Search over share of Ge replaced by Si for a given mean nearest-neighbour distance of NiPd3Pt2Ge3 (Pm)

For NiPd3Pt2Ge3 (Pm), we look for the share of Ge replaced by Si at which the mean nearest-neighbour distance equals 2.411 Å within a tolerance of 0.003 Å. The answer is found by running r2SCAN calculations in VASP at several settings. Runs can be carried out at 0, 33.3, 66.7 and 100 % and at no other settings.

The initial run is made at 100 % and gives 2.390 Å. The search began at one end of the settings, where the result turned out too low. Only one direction was left open after that, and the following run, at 66.7 %, gave 2.411 Å. The result falls within the tolerance around the target 2.411 Å, which ended the search after two runs.